Using PBEsol in the unnamed plane-wave code, I compute the electronic permittivity of one candidate after another among 8 crystals that contain boron until one is at 9.236 to within 0.200. Listing the band gap of each candidate, taken from calculations done before:

| candidate | structure | band gap (eV) |
|---|---|---|
| BN | wurtzite | 4.96 |
| ScBN2 | P3m1 | 1.53 |
| BP | wurtzite | 0.83 |
| LiAgB2S4 | I-4 | 1.87 |
| Ca4LiB3N6 | Im-3m | 2.18 |
| BAs | wurtzite | 1.02 |
| Ga2BP3 | Cmc2_1 | 1.04 |
| Y2ScBN4 | Cm | 1.70 |

Previous results for crystals that contain boron link a larger band gap with a lower electronic permittivity in most cases, and I choose the next candidate with that in mind.

First run: Ca4LiB3N6, with an electronic permittivity of 4.532.

Too low. I moved to BP, whose band gap is smaller (0.83 eV), and got 9.259.

That matches 9.236 within tolerance, so I have my crystal.